Calculations with MACE-MPA-0 in MACE 0.3.16 seek the share of Sn replaced by Ge at which the bulk modulus of Sn3N4 (I-43d) equals 170.03 GPa, within 3.00 GPa. The possible settings are 0, 66.7, 83.3 and 100 %. Values between them were not calculated.

The first run, at 0 %, gives 111.35 GPa. A result that is too low at an extreme setting leaves settings on one side only. The search therefore continued with 83.3 %. This run gave 171.34 GPa.

The value is within the tolerance of the target, so the search stopped. Interpolation between the runs gives exactly 170.03 GPa at about 81.5 %.